This section searches 11 crystals that contain tellurium for a band gap of 1.09 eV within 0.09 eV. Each candidate is calculated in turn with LDA in Elk. The calculations start from crystal structures relaxed with PBEsol. For all candidates, the mean atomic mass is known in advance, as the following table shows.

| candidate | structure | mean atomic mass (u) |
|---|---|---|
| SrSnTe3 | P6_3/mmc | 117.83 |
| HgTe | zinc blende | 164.09 |
| CdTe | zinc blende | 120.00 |
| MgTe | wurtzite | 75.95 |
| ZnCd3Te4 | P-43m | 114.13 |
| GeTe | R3m | 100.11 |
| PdTe | NiAs type | 117.01 |
| In2TeS | P4/mmm | 97.32 |
| ZnTe | zinc blende | 96.49 |
| KNaTe | P4/nmm | 63.23 |
| KLiTe | P4/nmm | 57.88 |

Earlier results establish a rule that holds for crystals that contain tellurium: as the mean atomic mass rises, the band gap mostly falls. This rule steers the search.

Our first calculation, for CdTe, gives a band gap of 0.49 eV. This is too low, so we turn to a crystal with a lower mean atomic mass: In2TeS, with 97.32 u, which gives 0.00 eV. Contrary to the rule of thumb, In2TeS takes the result further from the target, which shows that the mean atomic mass is not all that counts. To bring the result up, we take a crystal with a lower mean atomic mass, namely KNaTe at 63.23 u. Its result is 1.83 eV. From a linear estimate through the last two results, the target lies at a mean atomic mass of about 77.02 u. The closest remaining crystal, MgTe (75.95 u), gives 2.28 eV. For MgTe, the result departs from the target despite the rule of thumb. The mean atomic mass alone does not determine the outcome. To bring the result down, we take a crystal with a higher mean atomic mass, namely ZnTe at 96.49 u. Its result is 1.10 eV. This crystal is the one the search looks for, so it ends here.